## Selecting from crystals of space group Pm that contain sulfur by density

Goal: a density of 3.40 g/cm³ (tolerance 0.09 g/cm³) among 9 crystals of space group Pm that contain sulfur. Method: PET-OMat-S+D3(BJ) in UPET 0.3.1, one candidate per run.

For every candidate, the mean atomic mass was known beforehand. It is listed below.

| candidate | mean atomic mass (u) |
|---|---|
| Hf2TeSeS2 | 104.61 |
| Sn2SeS3 | 68.76 |
| W3MoTe3Se4S | 114.85 |
| ZrSnSe2S2 | 72.00 |
| Sb2TeSeS | 96.43 |
| TiSn3Se5S3 | 74.59 |
| In4TeSe2S | 97.11 |
| Mg4Te2SeS | 57.93 |
| Ga2In6Se5S3 | 82.46 |

Earlier results for crystals of space group Pm that contain sulfur link the two properties: a higher mean atomic mass mostly means a higher density. I pick the candidate accordingly.

My first calculation was for TiSn3Se5S3. It gave 5.27 g/cm³. The result is above the target. Next came Mg4Te2SeS, with a lower mean atomic mass of 57.93 u, which gave 3.42 g/cm³. With this result inside the tolerance, I have found the crystal, after two runs.